**Pressure as a control on the density of KLaSn2O6 (P4/mmm)**

The task is to find the pressure at which KLaSn2O6 (P4/mmm) has a density of 6.52 g/cm³, to within 0.02 g/cm³. The calculations use PBE in the unnamed code. The choice of settings is limited to 0, 2.5, 5, 7.5 and 10 GPa.

At 0 GPa, the first calculation yields 6.13 g/cm³. The value so far is too low. Since pressure raises the density, the next run uses 2.5 GPa. It gives 6.24 g/cm³. A straight line through the last two points hits the target at about 8.9 GPa. At 10 GPa, the closest available, we obtain 6.52 g/cm³. This falls within the tolerance. The search is complete after three runs.